Among 10 crystals that contain indium, we look for one whose mean nearest-neighbour distance comes to 1.954 Å, allowing 0.030 Å either way. We calculate the mean nearest-neighbour distance with PBE in VASP 6.6.1, one crystal at a time.

For each candidate, the mean atomic mass is already available. The table below lists it.

| candidate | structure | mean atomic mass (u) |
|---|---|---|
| InCuO | Aem2 | 64.8 |
| GaInO3 | cubic perovskite | 46.5 |
| Al2Ga5InN8 | Cm | 39.3 |
| InPdSn | P3m1 | 113.3 |
| AlGa4InN6 | P3m1 | 42.1 |
| Al3InSbAs2P | Pmm2 | 62.3 |
| GaIn5Sb2As3P | Cm | 95.3 |
| In3SbAs2 | I-4m2 | 102.7 |
| Ga2In4Sb3As3 | Cm | 99.1 |
| In5Sn7 | I4mm | 117.1 |

Among crystals that contain indium, a higher mean atomic mass mostly goes together with a larger mean nearest-neighbour distance, as earlier results show. This gives us a useful hint for choosing the next candidate. To begin, we calculate GaInO3 and obtain a mean nearest-neighbour distance of 2.086 Å. Since the value exceeds the target, the next candidate should have a lower mean atomic mass. The calculation for Al2Ga5InN8, whose mean atomic mass is 39.3 u, gives 1.944 Å. Because this result is within the tolerance, this crystal is the one we were looking for.